I wanted to know at which share of Se replaced by S the formation energy of Tl3AsSe3 (R3m) would come to -0.3200 eV/atom, within 0.0005 eV/atom. This was worked out with MACE-MPA-0 calculations in MACE. For this question, the available settings were 0, 33.3, 66.7 and 100 %, and each run used one of these values.

The first setting tried was 33.3 %, and the result was -0.3235 eV/atom.

The value was below the target. Since one run could not show the direction, a second run was made at 0 %, which gave -0.3288 eV/atom.

A straight line through the last two runs reached the target at about 55 %. The nearest available setting was 66.7 %, which gave -0.3202 eV/atom.

This was within the tolerance of the target, so the search ended.